Which of 12 crystals of four elements has a Young's modulus of 85 GPa, within 2 GPa? We calculate the Young's modulus one candidate at a time with PET-MAD-S 1.6 in UPET.

Earlier calculations give the volume per atom of each candidate:

\begin{tabular}{lrr}
\hline
candidate & structure & volume per atom (Å³) \\
\hline
CsY2CuS4 & Cmcm & 24.3 \\
InAg9AuBi & Amm2 & 18.8 \\
AlGa5As3N3 & Pm & 16.3 \\
RbK2Au3Sb2 & R3m & 31.7 \\
Al2GaInSb4 & Amm2 & 30.7 \\
Zn2AlCuS4 & I-42m & 19.0 \\
Zn2CdHgS4 & Cm & 22.5 \\
Al4Cd2Se5S3 & Cm & 21.5 \\
Pd4Bi4TeSe3 & R3 & 23.7 \\
Mg2CuAuF6 & Fm-3m & 11.8 \\
Mg4TeSeS2 & Pm & 26.1 \\
GaInSbAs & Pmm2 & 28.6 \\
\hline
\end{tabular}

The choice of the next candidate follows a trend seen in earlier results for crystals of four elements: a larger volume per atom mostly accompanies a lower Young's modulus.

First, Al4Cd2Se5S3 is calculated, yielding 81 GPa. This is too low, so a crystal with a smaller volume per atom follows: Zn2AlCuS4, with 19.0 Å³. It gives 86 GPa. The target is reached by Zn2AlCuS4 at 86 GPa, after two runs.